The question for YNbO4 (P2_1/c) is at which strain along [001] under uniaxial stress its band gap reaches 2.17 eV, within 0.01 eV. We answer it with revPBE calculations in SIESTA. The crystal structures used here had been relaxed beforehand with PBE. The calculations can only be run at the following settings: -2.4, -1.2, 0, +1.2 and +2.4 %.

We start at -1.2 % and obtain 2.13 eV. This value lies below the target. One run alone does not tell us in which direction to go, so we try +1.2 % next and obtain 2.07 eV. From a straight line through the two latest points, the target should lie near -2.8 %. The closest setting available, -2.4 %, yields 2.17 eV. This is within the tolerance of the target, so the search ends here.

The runs described above are listed in the next table in the order in which they were made.

```
strain (%),band gap (eV)
-1.2,2.13
1.2,2.07
-2.4,2.17
```